Thickness of a film with (10-10) faces needed to reach a target minimum direct gap in AlN (wurtzite)

Using HSE06@PBE in GPAW, we determine at which thickness of a film with (10-10) faces the minimum direct gap of AlN (wurtzite) comes to 3.97 eV, within 0.01 eV. Before these calculations, the structures had been relaxed with another method, PBE. Calculations are available only at the following settings: 8.1, 10.8, 13.5 and 16.3 Å.

At 16.3 Å, the starting point, the result is 4.09 eV.

The search began at one boundary of the settings, where the value proved too high. Moving to the only side left, it tries 10.8 Å and finds 3.97 eV. This meets the target within the tolerance, and the search stops after two runs.